Finding the thickness of a film with (001) faces at which FeNi (Pmma) reaches a target net spin moment per atom

The aim is the thickness of a film with (001) faces at which FeNi (Pmma) has a net spin moment per atom of 1.776 μB, to within 0.007 μB. Calculations use PBEsol in GPAW. Only the settings 4.3, 8.6, 12.9 and 17.2 Å are available for calculation, and no values in between can be run.

The search begins at 17.2 Å, with a result of 1.625 μB. The first run used the setting at one end of the range, and its result was too low. Only settings on one side remain, so the next run used 8.6 Å, which gave 1.672 μB.

The step helped but fell short. Further on, at 4.3 Å, the result is 1.775 μB. Since the result is within the tolerance, the search ends.